Runs with PET-MAD-S 1.6 in UPET were carried out on Ti3Ta2NbC6 (P3m1) to find the biaxial strain in the (0001) plane that gives a mean nearest-neighbour distance of 2.219 Å, within 0.001 Å. Calculations can be carried out only at the following settings: 0, +0.8, +1.6 and +2.4 %.

A first run was made at 0 %, giving 2.194 Å.

It is known that stretching a crystal usually moves its atoms apart. As the current value is too low, +0.8 % is chosen for the next run, and a value of 2.202 Å is obtained.

According to a straight line through the last two points, the target lies at about +2.50 %. A run at the nearest setting, +2.4 %, yielded 2.219 Å.

As the target is reached within the tolerance, the search is stopped. Three runs were made in all.

The table below lists every run described above, in chronological order.

```
strain (%),mean nearest-neighbour distance (Å)
0,2.194
0.8,2.202
2.4,2.219
```